### A search of crystals of three elements for a given density

Out of 11 crystals of three elements, I looked for one with a density of 6.2 g/cm³, within 0.4 g/cm³. Each candidate was calculated in turn using PET-OMat-S in UPET.

The table below gives the mean atomic mass of every candidate, which was known beforehand.

| candidate | mean atomic mass (u) |
|---|---|
| Rb3NaH4 (Pmmm) | 35.4 |
| Sc4InN5 (I4/mmm) | 36.5 |
| ZrSi5Ge6 (P3m1) | 55.6 |
| VSiC2 (P-4m2) | 25.8 |
| SrCaN (P2/m) | 47.2 |
| TiNb6N7 (R-3m) | 50.2 |
| BiSbSe3 (Pnma) | 113.5 |
| Mg3Fe3As4 (P-43m) | 54.0 |
| Re2MoO9 (I4/mmm) | 51.0 |
| LiTa2Mo (Heusler) | 116.2 |
| TiAgPt2 (P4/mmm) | 136.5 |

In earlier results for crystals of three elements, the mean atomic mass and the density mostly rise together, with a higher mean atomic mass going with a higher density, and this guided the choice. For the first candidate, VSiC2, the density is 3.8 g/cm³. The result falls short of the target, so Re2MoO9 was chosen for its higher mean atomic mass (51.0 u). It gives 6.2 g/cm³. Since this is within the tolerance, the search ended here with the crystal that was being looked for, having needed two runs.